At which pressure does the mean nearest-neighbour distance of BaRuO3 (cubic perovskite) reach 2.1280 Å, within 0.0010 Å? Calculations with PBEsol in the unnamed plane-wave code are used to answer this. Calculations are available at 0, 2, 4, 6 and 8 GPa and at no other settings.

The first run, at 0 GPa, gives 2.1500 Å. With the current result too high, the next step follows from the fact that pressure usually brings the atoms closer together. That step is 2 GPa, and its value is 2.1424 Å. The linear estimate from the last two runs is about 5.8 GPa, and the nearest available setting, 6 GPa, yields 2.1284 Å. Here the result agrees with the target of 2.1280 Å to within the tolerance, and the search closes after three runs.

In the table below, the runs are listed once more, in the order in which they were performed.

| pressure (GPa) | mean nearest-neighbour distance (Å) |
|---|---|
| 0 | 2.1500 |
| 2 | 2.1424 |
| 6 | 2.1284 |